Which of 12 crystals that contain calcium has a volume per atom of 24.913 Å³, within 0.600 Å³? To answer this, the volume per atom is computed with PBE, using VASP, for one candidate at a time. The table lists each candidate together with its mean atomic mass, which is already known.

| candidate | structure | mean atomic mass (u) |
|---|---|---|
| Ca2ZrTiO6 | Pmm2 | 31.5 |
| BaCaZn2Ge2 | P-6m2 | 75.6 |
| CaZnIN | R3m | 61.6 |
| Ca2VRhO6 | P4/mmm | 33.0 |
| SrCaZr2O6 | Amm2 | 40.6 |
| CaAl3Ga6Fe2 | P6/mmm | 54.3 |
| BaCaAl8 | Cmmm | 39.3 |
| SrCaHfBiO6 | F-43m | 61.1 |
| CaLi4B2O6 | Pnnm | 14.3 |
| CaZrSi2Pb2 | Imm2 | 100.3 |
| Ba3CaAs2O | P4/mmm | 88.3 |
| CaMgHN | I-4m2 | 19.8 |

Earlier results for crystals that contain calcium show that those with a higher mean atomic mass mostly have a larger volume per atom. This guides the choice of candidates. The first candidate is Ba3CaAs2O, whose volume per atom comes out as 36.586 Å³. Since the result is above the target, a crystal with a lower mean atomic mass is chosen next. This is SrCaZr2O6, whose mean atomic mass is 40.6 u, and its result is 14.560 Å³. The last two results, joined by a straight line, indicate a mean atomic mass of about 63.0 u. The next candidate is therefore CaZnIN, whose mean atomic mass of 61.6 u is closest, and the calculation gives 19.903 Å³. A straight line through the last two results places the target at a mean atomic mass of about 81.3 u. Of the remaining candidates, BaCaZn2Ge2 comes nearest, with 75.6 u, and it gives 25.293 Å³. That result is within the tolerance, so this is the crystal that was sought.